**Searching crystals of space group P4/nmm for a wanted electronic permittivity**

We have 8 crystals of space group P4/nmm. We want one with an electronic permittivity of 8.04, give or take 0.10. Each candidate is calculated separately with PBE+D3(BJ) in Quantum ESPRESSO 7.5.

Here is the minimum direct gap of each candidate. We know these from earlier calculations.

| candidate | minimum direct gap (eV) |
|---|---|
| SrHCl | 4.033 |
| BiIO | 1.850 |
| LuIO | 3.521 |
| LiHO | 4.407 |
| SrHBr | 3.682 |
| SrHI | 3.133 |
| BiBrO | 2.375 |
| BiClO | 2.957 |

Here is a rule of thumb for crystals of space group P4/nmm. When the minimum direct gap is larger, the electronic permittivity is mostly lower. Earlier results support this, and we use it to choose.

We calculate BiClO first and get 6.15. We fell short. So we pick BiIO, which has a smaller minimum direct gap of 1.850 eV. The result is 8.00. That result falls inside the tolerance. The search ends here with this crystal, after two runs.